# Finding the strain along [001] under uniaxial stress at which Mg2C (antifluorite) reaches a target band gap

At which strain along [001] under uniaxial stress does the band gap of Mg2C (antifluorite) come to 0.64 eV, within 0.01 eV? This is determined with LDA in FLEUR MaX-R8.1. Prior to these calculations, the structures were relaxed with PBEsol. Computations were restricted to -3.6, -2.4, -1.2 and 0 %.

The calculation at 0 % comes first and gives 0.76 eV.
The first run, at the limit of the available settings, gave too high a value. Only the settings on one side are left, and -1.2 % is tried next: 0.70 eV.
A linear estimate from the last two runs puts the target at about -2.4 %. The nearest setting available is -2.4 %, which gives 0.64 eV.
This meets the target within tolerance, which ends the search.